### Finding the right biaxial strain in the (0001) plane for a target mean nearest-neighbour distance in TiMn2 (P6_3/mmc)

For TiMn2 (P6_3/mmc), I searched for the biaxial strain in the (0001) plane that sets its mean nearest-neighbour distance to 2.422 Å, within 0.002 Å, using PBEsol in VASP 6.6.1. Only the following settings could be computed: -2, -1, 0, +1 and +2 %.

The first calculation, at 0 %, comes out at 2.440 Å. So far the value was too high. It is well established that stretching a crystal usually moves its atoms apart, so the next setting to try was -2 %, and it gave 2.407 Å. A straight line through the last two runs reaches the target at about -1.1 %. The nearest setting available is -1 %, and it gives 2.423 Å. That result lies within the tolerance, so three runs were all it took.